Screening crystals that contain nitrogen by Young's modulus

Among 13 crystals that contain nitrogen, the aim was to find one whose Young's modulus is 182 GPa, give or take 8 GPa. Each candidate was calculated in turn with PET-OMAD-S, using UPET.

Here are the formation energies of the candidates, as known from previous calculations:

\begin{tabular}{lrr}
\hline
candidate & structure & formation energy (eV/atom) \\
\hline
Hf3CN2 & P6\_322 & -1.56 \\
Zr3Hf2C2N3 & Immm & -1.62 \\
Mg3ZnSi4N8 & P1 & -1.21 \\
TaW3CN3 & Cm & -0.17 \\
Cd4Si2GeSnN8 & P1 & -0.32 \\
RuWN2 & R-3m & 0.27 \\
Nb3CN & R3m & -0.83 \\
Hf2TiC2N & P3m1 & -1.33 \\
AlGa3In2N6 & Cm & -0.52 \\
Ti2PN & R-3m & -1.48 \\
ZrSiGe4N8 & R3m & -0.46 \\
ZrTiVN3 & P-3m1 & -1.65 \\
ScN & rock salt & -2.11 \\
\hline
\end{tabular}

Within crystals that contain nitrogen, earlier results point to a lower Young's modulus for those with a higher formation energy in most cases, so I used that as a guide. First up was ZrTiVN3, at 334 GPa. Since the result is above the target, I picked Cd4Si2GeSnN8, whose formation energy is higher, at -0.32 eV/atom. It came out at 180 GPa. This crystal fits the target, so no further candidates needed checking.